We want the strain along [001] under uniaxial stress at which Si3Sn3N8 (Pm) has a volume per atom of 13.158 Å³, give or take 0.008 Å³. To find it we run HSE06 calculations with VASP 6.6.1. Keep in mind, though, that runs are possible at -1.6, -0.8, 0, +0.8 and +1.6 % and nowhere in between.

Our opening run at 0 % yields 13.198 Å³. The value so far is too high, and since stretching a crystal usually gives it more volume, the next setting to try is −0.8 %, which gives 13.156 Å³. That is close enough, and with two runs made the search is finished.